**Selecting by ionisation energy among films with (11-20) faces that contain selenium**

In this section I look among 10 films with (11-20) faces that contain selenium for one whose ionisation energy is 4.801 eV, to within 0.050 eV. Each candidate was calculated in turn with WC, using GPAW. The geometries come from an earlier relaxation with r2SCAN. Earlier calculations provide the band gap of every candidate, and I collect them here.

```
candidate,crystal structure,film,band gap (eV)
Ca2TeSe(11-20),R3m,7.1 Å,2.17
ZnCdTeSe(11-20),R3m,4.3 Å,2.08
Zn2BeSeS2(11-20),P3m1,7.5 Å,2.66
GeSnTeSe(11-20),R3m,8.4 Å,0.74
ZnCdSe2(11-20),R3m,4.1 Å,2.32
MgZnSeS(11-20),R3m,8.1 Å,2.48
ZnHgSeS(11-20),P3m1,8.1 Å,1.40
MgPbSe2(11-20),R-3m,6.1 Å,0.18
Sn3Te2Se(11-20),P-3m1,4.4 Å,1.02
MgHgTeSe(11-20),R3m,6.7 Å,1.44
```

For films with (11-20) faces that contain selenium, previous results indicate that the ionisation energy is mostly higher when the band gap is larger. This tells me which candidate to take next.

1. The first candidate is MgPbSe2(11-20), with an ionisation energy of 4.441 eV.
2. Too low. The next choice is therefore GeSnTeSe(11-20), with a larger band gap of 0.74 eV. Its result is 4.800 eV.

With this, I have found the crystal sought. The search took two runs.